We search for the biaxial strain in the (0001) plane that brings the density of Cr2AlC (P6_3/mmc) to 5.45 g/cm³, within 0.01 g/cm³, using CHGNet 0.3.0 calculations in the chgnet package. Only the settings -2.25, -1.5, -0.75 and 0 % are accessible to the calculations.

We start at 0 % and obtain 5.37 g/cm³. Because stretching a crystal usually lowers its density, a value that is too low points to the next setting, −0.75 %. It gives 5.41 g/cm³. By linear estimate from the last two runs, the target lies at about −1.50 %. The run at −1.5 %, the nearest setting available, gives 5.45 g/cm³. With the target of 5.45 g/cm³ met within tolerance, no further run is needed. The search took three runs.